Our target is a band gap of 1.467 eV for AlP (zinc blende), within 0.006 eV, and the setting to vary is the pressure. Each run is a PBE calculation in Elk. The structures used here come from an earlier relaxation with PBEsol, a different method from the one used for the values. The calculations can only be run at a fixed set of settings, however: 0, 1.5, 3 and 6 GPa.

We begin at 0 GPa, which yields 1.593 eV. The search began at an extreme setting, and the result came out too high. That leaves settings on one side only. Trying 1.5 GPa next gives 1.560 eV. A straight line through the last two runs reaches the target at about 5.7 GPa. The nearest available setting is 6 GPa, which gives 1.467 eV. That meets the target: at 6 GPa, the result is 1.467 eV, close enough to 1.467 eV, after three runs.